Which of these 12 crystals that contain phosphorus has a density of 4.649 g/cm³, within 0.100 g/cm³? Each candidate is calculated in turn, with AM05 in SIESTA.

Known beforehand: the mean atomic mass of every candidate.

| candidate | mean atomic mass (u) |
|---|---|
| SnP (rock salt) | 74.8 |
| AlB6P3N4 (Cm) | 17.2 |
| Ga6In2SbAsP6 (Cm) | 64.4 |
| RbMg4As2P (P4/mmm) | 45.4 |
| ScP2S4I (P4/mmm) | 45.3 |
| In2SbP (R3m) | 95.6 |
| In4As2PN (P1) | 81.8 |
| In2PN (P3m1) | 68.7 |
| Ta2SbPS2 (Cm) | 96.5 |
| Zn3AsP (Cmme) | 60.4 |
| VMnP2 (Pmn2_1) | 42.0 |
| Mg6AsP2Br3 (R32) | 43.5 |

Earlier results for crystals that contain phosphorus show a trend. Those with a higher mean atomic mass mostly have a higher density. This guides the choice. First candidate: In2SbP, giving 5.200 g/cm³. Too high. Next comes a crystal with a lower mean atomic mass, In4As2PN (81.8 u). Result: 5.553 g/cm³. For In4As2PN the value went the wrong way. The rule of thumb failed here. The mean atomic mass is not the only factor. The search continues. Since the result is too high, the next candidate has a lower mean atomic mass. This is In2PN, with 68.7 u. Its result: 5.522 g/cm³. Since the result is too high, the next candidate has a lower mean atomic mass. This is Ga6In2SbAsP6, with 64.4 u. Its result: 4.607 g/cm³. This crystal matches the target 4.649 g/cm³. The search stops after four runs.